### Search over the pressure for a target band gap of CeO2 (fluorite)

The pressure at which the band gap of CeO2 (fluorite) reaches 1.996 eV, within 0.004 eV, is sought by calculations with LDA in GPAW 26.7.0. No settings other than 0, 2, 4 and 6 GPa were considered in the runs.

The search is started at 6 GPa, which gives 2.048 eV. Since the value at the extreme setting was already too high, the search is limited to the settings on one side. 4 GPa is tried next and gives 2.023 eV. A linear estimate from the last two runs places the target at about 1.8 GPa, so the nearest available setting, 2 GPa, is used. It gives 1.996 eV. The target is thus met within the tolerance after three runs.

The complete sequence of runs is given in the table below.

```
pressure (GPa)	band gap (eV)
6	2.048
4	2.023
2	1.996
```